This section describes a search for the pressure at which the calculated band gap of SnC (zinc blende) equals 0.93 eV within 0.02 eV. All runs used PBE as implemented in VASP. Runs are available at 0, 4, 8 and 12 GPa and at no other settings.

We began at 0 GPa, which yields 0.62 eV.

An undershoot at the very first run, which used the outermost setting, leaves a single direction open. Moving one step in that direction, to 8 GPa, gives 0.94 eV. With the target of 0.93 eV now matched within the tolerance, the search ends after two runs.